### Search over biaxial strain in the (001) plane for a target density in GeSb (rock salt)

Task: find the biaxial strain in the (001) plane at which the density of GeSb (rock salt) reaches 6.480 g/cm³, within 0.020 g/cm³. Calculations use r2SCAN in VASP. No settings other than 0, +1, +2 and +3 % can be run.

Run 1 at 0 %: 6.721 g/cm³. Status: the value is too high. It is known that stretching a crystal usually lowers its density. Setting +2 % lies on the side this indicates, and its result is 6.488 g/cm³. This agrees with the target within tolerance, which ends the search.